We ask at which biaxial strain in the (001) plane the mean nearest-neighbour distance of Ni3Ag2Sn2 (C2/m) reaches 2.525 Å, within 0.001 Å. We answer this with PBEsol calculations in VASP 6.6.1. Calculations are available only at -3.6, -2.4, -1.2 and 0 %.

At 0 %, the first calculation yields 2.548 Å.
The current result is too high. It is known that stretching a crystal usually moves its atoms apart. This points to -1.2 %, which yields 2.539 Å.
A linear estimate from the last two runs points to about -3.1 %. We run the closest available setting, -3.6 %. This yields 2.525 Å.
The target, 2.525 Å, is thus met within the tolerance. In total the search took three runs.

The following table records each run in the sequence in which it was carried out.

```
strain (%)	mean nearest-neighbour distance (Å)
0	2.548
-1.2	2.539
-3.6	2.525
```